The task is to find, among 9 single layers, one with an ionisation energy of 7.31 eV within 0.10 eV. The ionisation energy is calculated with HSE06 in the unnamed code, candidate by candidate. Before these calculations, all structures had been relaxed with PBEsol.

Known band gap of the candidates, from earlier calculations:

```
candidate   band gap (eV)
Sc2SnTe4              0.9
SnS2                  2.5
Y2Te2Se               1.4
SnO2                  4.4
NiHgCl4               3.8
Li3ScGa2S6            3.6
Ga3Te2Se              2.3
CrBrO                 3.0
SnSe2                 1.4
```

In earlier results for single layers, the ionisation energy is mostly higher where the band gap is larger. This is used to pick candidates.

Sc2SnTe4 comes first and gives 5.34 eV. The value falls short, so we choose a larger band gap. SnS2, with 2.5 eV, gives 7.37 eV. This crystal is therefore the one looked for. Search complete after two runs.